We look for the pressure that brings the mean nearest-neighbour distance of NaCNO (R3m) to 1.4534 Å within 0.0020 Å, using PET-MAD-S 1.6 in UPET 0.3.1. Only 0, 2.5, 5, 7.5 and 10 GPa are available as settings for the runs.

The search begins at 0 GPa, which gives 1.5007 Å. We know that pressure usually brings the atoms closer together. With the current value too high, this points to 2.5 GPa, which yields 1.4849 Å. The linear estimate from the last two runs points to about 7.5 GPa. We run at 7.5 GPa, the closest available setting, and obtain 1.4624 Å. The last two runs, joined by a straight line, reach the target near 9.5 GPa. The run at 10 GPa, the nearest setting, returns 1.4530 Å. The search ends at 10 GPa, where the value of 1.4530 Å meets the target, after four runs.